## Searching crystals of four elements for a wanted Debye temperature

The goal is to find, among 13 crystals of four elements, one with a Debye temperature of 645.7 K to within 20.0 K. We compute the Debye temperature candidate by candidate, using SevenNet-0 in SevenNet 0.13.0.

Each candidate comes with a known mean atomic mass:

```
candidate   structure  mean atomic mass (u)
InNi2AuBi        P3m1                   128
YSc3InN5          R3m                    41
Lu2HfSiO7          Cm                    61
Co3W3Si2Ge        P-6                    95
NbVAg2O6        Fm-3m                    46
ZrTiCrN3         Imm2                    39
Ba2LiRuO6       Fm-3m                    48
Ni3IrSi3Ge         Pm                    66
Sc2Al2SiO8       C2/m                    23
YFeNi3Pt        P-6m2                    86
Al2In4Sb5P       P3m1                    96
SiGe2SnO8          P1                    35
Zn4SiGeO8         I-4                    35
```

So for crystals of four elements, earlier results say the mean atomic mass and the Debye temperature mostly move in opposite directions. A higher mean atomic mass tends to mean a lower Debye temperature, and we pick on that basis.

The first candidate is NbVAg2O6, and it gives 431.7 K.

The result lies below the target. The next candidate therefore has a lower mean atomic mass, namely Sc2Al2SiO8 at 23 u, and gives 648.0 K.

That matches 645.7 K, so the search ends here after two runs.